What biaxial strain in the (001) plane gives HfTi3Si4 (Pm) the strain normal to the plane we want?

The aim is to find the biaxial strain in the (001) plane that gives HfTi3Si4 (Pm) a strain normal to the plane of 1.142 %, within 0.200 %. This is worked out with a series of calculations using SevenNet-0 in SevenNet 0.13.0. Only -2, -1, +1 and +2 % are available as settings for the runs.

The first run, at +1 %, gives -1.244 %. With the current value too low, we can use a simple physical fact. A crystal that is stretched in a plane usually gets thinner across it. Following this, the search moves to -2 % and obtains 2.502 %.

The linear estimate from the last two runs is about -0.9 %. The nearest setting to that is -1 %, and the run there gives 1.226 %. This is close enough to the target of 1.142 %, and the search stops.